# Matching a target ionisation energy across films with (11-20) faces

This page follows a search among 9 films with (11-20) faces for an ionisation energy of 4.545 eV, within 0.040 eV. Each candidate gets its own PBE calculation in CP2K. All structures come from a prior relaxation with PBEsol.

Earlier calculations give the band gap for every candidate, as the following table shows.

| candidate | crystal structure | film | band gap (eV) |
|---|---|---|---|
| ScAlTeC(11-20) | R3m | 15.2 Å | 0.5 |
| AlGaPN(11-20) | P3m1 | 5.3 Å | 1.1 |
| B2PN(11-20) | P3m1 | 7.2 Å | 1.0 |
| BaAlSiH(11-20) | P3m1 | 8.6 Å | 0.5 |
| Zn2TeS(11-20) | R3m | 4.0 Å | 2.7 |
| Al3Ga2Sb2As3(11-20) | R3m | 8.3 Å | 0.8 |
| LiCrPBr(11-20) | P3m1 | 5.3 Å | 0.4 |
| SnC(11-20) | wurtzite | 5.3 Å, H-capped | 3.2 |
| Ge2TeSe(11-20) | R3m | 4.0 Å | 0.6 |

The choice of candidates follows earlier results for films with (11-20) faces, in which those with a larger band gap mostly show a higher ionisation energy. We start with Ge2TeSe(11-20), which gives 4.722 eV. This is too high, so we move to a crystal with a smaller band gap: ScAlTeC(11-20), with 0.5 eV. It gives 4.566 eV. This crystal meets the target of 4.545 eV, so the search ends after two runs.